Adjusting biaxial strain in the (0001) plane to reach a target volume per atom in NbVCN (R3m)

Calculations at the r2SCAN level in VASP are used here to find at which biaxial strain in the (0001) plane the volume per atom of NbVCN (R3m) equals 10.01 Å³, within 0.02 Å³. We can run the calculations at -2.4, -1.6, -0.8 and 0 %, and at no other settings.

The search begins at -0.8 %, which gives 9.90 Å³. So far the result is too low. It is known that stretching a crystal usually gives it more volume. Following this, the search moves to 0 % and obtains 10.00 Å³. With this result inside the tolerance, no further runs are needed.